A crystal with a transverse speed of sound of 3.5 km/s, to within 0.1 km/s, is to be found among 12 crystals of space group R3. Each candidate is calculated in turn with LDA in VASP.

Values of the mean nearest-neighbour distance from earlier calculations are given below for all candidates.

| candidate | mean nearest-neighbour distance (Å) |
|---|---|
| MgZnGe2O6 | 1.887 |
| ScAl2GaO6 | 1.887 |
| YSc2InO6 | 2.066 |
| MgZnSi2O6 | 1.805 |
| SnPbBi2O6 | 2.167 |
| ZnCdSn2O6 | 2.046 |
| LaScAlBiO6 | 2.011 |
| ScAlBi2O6 | 2.004 |
| Al3InO6 | 1.885 |
| BaSr2Al3Si3H3 | 2.112 |
| MgZnSn2O6 | 2.020 |
| ScIn3O6 | 2.086 |

In the earlier results for crystals of space group R3, the transverse speed of sound was mostly lower for crystals whose mean nearest-neighbour distance is larger. This trend guided the order in which candidates were examined.

The search begins with YSc2InO6, which gives 3.7 km/s. The last value lies above the target. Moving to a larger mean nearest-neighbour distance, BaSr2Al3Si3H3 (2.112 Å) is calculated, and 3.5 km/s is obtained. The target 3.5 km/s is thereby met, so this crystal was taken as the one looked for.